We sought the pressure at which the volume per atom of AlHO2 (Pmn2_1) reaches 6.88 Å³, within 0.02 Å³. The volume per atom was calculated with PBE+D3 in SIESTA. Only 0, 2.5, 5 and 10 GPa are available as settings for the runs.

At 0 GPa, the result is 7.08 Å³. It is known that pressure lowers the volume per atom. The result so far was too high, so the next setting was 2.5 GPa. This gave 6.98 Å³. From a straight line through the last two results, the target lies at about 5.0 GPa. At 5 GPa, the closest setting, the value is 6.89 Å³. The result is close enough to 6.88 Å³, so no further runs were needed.